Target Fermi velocity: candidates among crystals of space group P-6m2 that contain ruthenium

Using FLEUR MaX-R8.1 with PBE, we calculate the Fermi velocity of 10 crystals of space group P-6m2 that contain ruthenium one by one until one comes to 4.782 ×10⁵ m/s, within 0.100 ×10⁵ m/s. All crystals entered the calculations in structures previously relaxed with PBEsol. We start from the mean atomic mass of each candidate, already available and shown below.

```
candidate	mean atomic mass (u)
PtRu3	125
HfRuN2	77
VRuN2	45
IrRu3	124
CoRu3	91
NbRuCN	55
CoNi2Ru	69
RhRu3	102
NbRuN2	55
CuRu3	92
```

Candidates are chosen using a trend seen in earlier results for crystals of space group P-6m2 that contain ruthenium. Those with a higher mean atomic mass mostly show a higher Fermi velocity.

1. Starting with HfRuN2, we obtain 2.829 ×10⁵ m/s.
2. Too low. The next choice is IrRu3, whose mean atomic mass of 124 u is higher, and its result is 6.126 ×10⁵ m/s.
3. The straight line through the last two results reaches the target at a mean atomic mass of about 105 u. Next is RhRu3, whose mean atomic mass of 102 u is nearest, and the result is 5.433 ×10⁵ m/s.
4. Since the value is above the target, we turn to CoRu3, with a lower mean atomic mass of 91 u. It returns 4.718 ×10⁵ m/s.

This crystal falls within the tolerance and is therefore the match. The search took four runs.